Biaxial strain in the (0001) plane as a means of setting the in-plane stress of Si3Ge2 (R3m)

Using Quantum ESPRESSO at the PBE level, we search for the biaxial strain in the (0001) plane at which the in-plane stress of Si3Ge2 (R3m) equals 2.35 GPa within 0.50 GPa. Runs could be performed exclusively at -2.4, -1.2, +1.2 and +2.4 %, and no intermediate settings were considered.

An initial calculation at -1.2 % yields -2.36 GPa. The current value is too low. As more stretching needs more tensile stress, the appropriate next setting is +2.4 %, for which the calculation returned 4.11 GPa. A linear estimate from the last two runs gives about +1.4 %. The nearest setting that can be used is +1.2 %, yielding 2.17 GPa. With this result inside the tolerance, the search is complete after three runs in total.